At which thickness of a film with (0001) faces does the band gap of Sc2O3 (P-3m1) come to 3.99 eV, within 0.02 eV? We determine this with PBE in VASP. A relaxation with PBEsol provides the crystal structures used here. The available settings are 5.5, 11.1, 16.6 and 22.2 Å, and no others.

The search begins at 22.2 Å, where the result is 3.64 eV.

A first result below the target at the outermost setting leaves only one direction open. The search therefore turns to 16.6 Å and finds 3.73 eV.

This moves toward the target without reaching it, so the next run lies further on, at 11.1 Å. It gives 3.91 eV.

Continuing in the same direction, we calculate at 5.5 Å and get 3.98 eV.

The result of 3.98 eV at 5.5 Å satisfies the target, and we end the search after four runs.